The aim was to find the biaxial strain in the (001) plane at which the volume per atom of GeO2 (rutile) came to 9.26 Å³, within 0.02 Å³. The runs used rigid-ion Morse in LAMMPS. Only a fixed set of settings was available for the simulations: -1.2, 0, +1.2 and +2.4 %.

A first calculation at 0 % yielded 9.40 Å³.

The value so far was too high. Since stretching a crystal usually gives it more volume, the next run used -1.2 %, which gave 9.25 Å³.

The value was within the tolerance of the target, which ended the search after two runs.